**The maximum zone-centre phonon frequency without LO shift of crystals of three elements and the choice of one crystal to match a target**

We searched among 10 crystals of three elements for one with a maximum zone-centre phonon frequency without LO shift of 346.85 cm⁻¹, within 20.00 cm⁻¹, calculating the maximum zone-centre phonon frequency without LO shift of one candidate at a time with PET-OMAD-S in UPET. Each candidate's mean nearest-neighbour distance had been calculated earlier. The values were as follows.

| candidate | mean nearest-neighbour distance (Å) |
|---|---|
| WMoSi4 (C2/m) | 2.59 |
| InCuAu2 (P-6m2) | 2.73 |
| SiGe5P8 (Pm) | 2.31 |
| MgHgTe2 (I-42d) | 2.80 |
| LuVO4 (I4_1/amd) | 1.80 |
| BeSnP2 (I-42d) | 2.26 |
| SrAl2As2 (P6_3/mmc) | 2.64 |
| HfSi7C8 (P3m1) | 1.90 |
| CaNi2Si2 (I4/mmm) | 2.44 |
| MgAg6Cl8 (Fm-3m) | 2.62 |

For crystals of three elements, earlier results indicated that a larger mean nearest-neighbour distance mostly went with a lower maximum zone-centre phonon frequency without LO shift. We used this to choose among the candidates.

For the first candidate, MgAg6Cl8, the calculation gave 267.59 cm⁻¹.

The last value fell short of the target, so CaNi2Si2, with its smaller mean nearest-neighbour distance of 2.44 Å, was calculated next, giving 357.45 cm⁻¹.

The result was within the tolerance of the target, which identified this crystal as the one sought.